The electron affinity of films with (001) faces: a screening

We search 9 films with (001) faces for one whose electron affinity equals 4.719 eV within 0.100 eV. Each candidate in turn gets a calculation with r2SCAN+rVV10 in the unnamed code.

For each candidate, the band gap is already known from earlier calculations:

\begin{tabular}{lrrr}
\hline
candidate & crystal structure & film & band gap (eV) \\
\hline
CdO(001) & P4\_2/mnm & 3.6 Å & 1.5 \\
TaInO4(001) & P2/c & 7.8 Å & 3.2 \\
NbNiO4(001) & P2/c & 9.9 Å & 0.6 \\
MgO(001) & rock salt & 12.6 Å & 4.2 \\
BeO(001) & P4\_2/mnm & 12.1 Å & 6.1 \\
ZnMoO4(001) & P2/c & 4.9 Å & 3.7 \\
PbS(001) & rock salt & 18.1 Å & 1.4 \\
NaMgF3(001) & Pnma & 10.7 Å & 6.8 \\
MoPbO4(001) & I4\_1/a & 15.4 Å & 2.8 \\
\hline
\end{tabular}

Earlier results for films with (001) faces guide the search. In these crystals, the electron affinity is mostly smaller when the band gap is larger.

The first candidate, NbNiO4(001), gives 7.000 eV.

Since the value is too high, we choose MoPbO4(001), with a larger band gap of 2.8 eV. The calculation gives 4.384 eV.

Since the value is too low, we choose CdO(001), with a smaller band gap of 1.5 eV. The calculation gives 4.661 eV.

That matches the target of 4.719 eV, and the search stops after three runs.